**The formation energy of crystals that contain cerium and the choice of a suitable crystal**

From 14 crystals that contain cerium, a crystal is to be identified whose formation energy is -1.56 eV/atom, within 0.10 eV/atom. The formation energy is obtained one candidate at a time from PBEsol calculations in VASP 6.6.1. The values of mean nearest-neighbour distance from earlier calculations are collected in the following table.

| candidate | structure | mean nearest-neighbour distance (Å) |
|---|---|---|
| CeIr3B | Pm-3m | 2.29 |
| LaCe7 | Fm-3m | 3.27 |
| CeHf | R-3m | 3.17 |
| CeZn2 | P6/mmm | 2.80 |
| Ce2LuYO6 | P3m1 | 2.27 |
| CeGaO3 | cubic perovskite | 2.08 |
| CeGa2Ir2 | I4/mmm | 2.61 |
| CeIn3Ag2Rh | P-4m2 | 2.79 |
| Ce2ZrSe6 | P-3m1 | 2.81 |
| SrCeH6 | R-3m | 2.12 |
| CeMnSbO | P4/nmm | 2.44 |
| CeRuPO | P4/nmm | 2.31 |
| Ce2NiSi3 | P-6m2 | 2.55 |
| CeSO | half-Heusler | 2.60 |

Since earlier results for crystals that contain cerium show that a larger mean nearest-neighbour distance mostly accompanies a higher formation energy, this relation serves as a guide in choosing among the candidates.

The search begins with CeGa2Ir2. Its formation energy is calculated to be -0.65 eV/atom. The value is too high. Taking CeRuPO next, whose mean nearest-neighbour distance is 2.31 Å and thus smaller, gives -2.09 eV/atom. A straight line through the last two results puts the target at a mean nearest-neighbour distance of about 2.42 Å. Of the crystals left, CeMnSbO comes nearest, with 2.44 Å. It gives -1.61 eV/atom. This crystal therefore satisfies the condition, and the search ends after three runs.